The question is which biaxial strain in the (11-20) plane brings the density of SiGe4Sn (P3m1) to 4.937 g/cm³, within 0.010 g/cm³. Calculations with PBE in the unnamed code answer it. The set of possible settings is limited to -2.25, -1.5, -0.75 and 0 %.

First setting: 0 %. Result: 4.799 g/cm³.

So far the result is too low. Since stretching a crystal usually lowers its density, the next setting is -1.5 %. It gave 4.905 g/cm³.

A straight line through the last two runs reaches the target near -1.95 %. The nearest available setting is -2.25 %. It gives 4.956 g/cm³.

No available setting hits 4.937 g/cm³ within the tolerance. The target lies between the results for -2.25 % and -1.5 %. The closest is -2.25 %, with 4.956 g/cm³. Interpolating linearly between -2.25 % and -1.5 % gives about -1.97 %.